Search over 12 crystals that contain zinc for a formation energy of -0.3560 eV/atom, to within 0.0800 eV/atom. Calculations: PBEsol in VASP 6.6.1, one crystal at a time. Table of mean nearest-neighbour distances for the candidates, taken from earlier calculations:

| candidate | structure | mean nearest-neighbour distance (Å) |
|---|---|---|
| ZnOsAs2 | R3m | 2.3681 |
| MgZnCd4O6 | C2 | 2.0461 |
| Zn3Si2GeP6 | C2 | 2.2930 |
| Zn5CdTe3Se3 | P3m1 | 2.5214 |
| Mg3Zn3SeO5 | R32 | 2.0035 |
| VZn4N4 | P-43m | 1.9945 |
| MgZn3O4 | Imm2 | 1.9804 |
| ZnIn3Se3S | Pm-3m | 2.8131 |
| Zn2SiO4 | Pbam | 1.8549 |
| ZnBi2 | P6/mmm | 3.1686 |
| La2Zn3Ni2Pd2Ge3 | P-3m1 | 2.6479 |
| Zn2SnTeSe2 | P-3m1 | 2.7559 |

Within crystals that contain zinc, earlier results suggest that a larger mean nearest-neighbour distance mostly means a higher formation energy. Candidates picked with that in mind.

Began with MgZnCd4O6 and got -1.3622 eV/atom.

Result below target. Next candidate Zn5CdTe3Se3, whose mean nearest-neighbour distance of 2.5214 Å is larger. It gives -0.4747 eV/atom.

From a linear estimate the target should lie at a mean nearest-neighbour distance of about 2.5850 Å. The nearest candidate still untried is La2Zn3Ni2Pd2Ge3, at 2.6479 Å, which gives -0.5272 eV/atom.

The result for La2Zn3Ni2Pd2Ge3 runs counter to the rule and away from the target, which shows the mean nearest-neighbour distance is not all that matters. The search goes on. Since the last result is too low, tried Zn2SnTeSe2 (a larger mean nearest-neighbour distance, 2.7559 Å) and got -0.3401 eV/atom.

This crystal meets the target of -0.3560 eV/atom. Search ended after four runs.